# Computational screening of crystals of space group P4/mmm by bulk modulus

Using UPET with PET-MAD-S 1.6, bulk modulus is calculated candidate by candidate to find which of 12 crystals of space group P4/mmm reaches 125.36 GPa within 6.00 GPa.

From earlier calculations, the volume per atom of every candidate is already known and is given in the following table.

```
candidate  volume per atom (Å³)
K2ZrWSe6                  26.86
K2ZrWS6                   23.30
GaInS2                    20.19
Zr2TiIn                   21.36
WTeS6                     29.19
Sc2AlGaP4                 18.14
Y2PCl3                    27.15
Cs2CuBiI6                 42.88
In2BrF                    29.86
K2ZrWO6                   13.34
Pt5Rh                     15.13
InAuPd2                   16.72
```

Earlier results for crystals of space group P4/mmm indicate that those with a larger volume per atom mostly have a lower bulk modulus, which is used to guide the search.

Starting with Zr2TiIn yields 86.90 GPa.

A smaller volume per atom is needed, and Pt5Rh (15.13 Å³) is calculated next, returning 221.14 GPa.

From a straight line through the two latest points, the target lies near a volume per atom of 19.58 Å³. We calculate GaInS2, at 20.19 Å³, and obtain 62.03 GPa.

Following a straight line through the last two results points to a volume per atom of roughly 18.18 Å³. The nearest candidate, Sc2AlGaP4 with 18.14 Å³, gives 94.06 GPa.

The linear estimate for volume per atom is about 16.14 Å³. Of the remaining candidates, InAuPd2 (16.72 Å³) is nearest and returns 124.45 GPa.

This crystal is the one sought, and the search ends after five runs.